Using LDA in SIESTA, we searched for the pressure at which GeSnTeSe (Pm) has a density of 6.427 g/cm³, within 0.010 g/cm³. Only 0, 0.5, 1 and 1.5 GPa are available as settings for the runs.

We started at 0 GPa. This gives 6.276 g/cm³. The current result is too low. Because pressure raises the density, the search moved to 1 GPa, which gave 6.428 g/cm³. The target was 6.427 g/cm³, and this result is within the tolerance. The search ended after two runs. By interpolation, the value would be exactly 6.427 g/cm³ at about 0.993 GPa.